Setting the lattice parameter b of Ca3ZnCu2O6 (P2/m) by share of O replaced by N

The aim here is to find the share of O replaced by N at which Ca3ZnCu2O6 (P2/m) has a lattice parameter b of 3.9209 Å, give or take 0.0080 Å. Each run uses PBE in the unnamed code. The available settings are limited to 0, 4.17, 8.33 and 16.67 %.

The first run, at 16.67 %, gives 3.5042 Å. Run one used an extreme setting, and its value was too low. That leaves settings on one side only, and 4.17 % comes next, giving 3.9047 Å.

That moved in the right direction, though not far enough. Going on to 0 % gives 3.9247 Å. Close enough to 3.9209 Å, so no further runs are needed.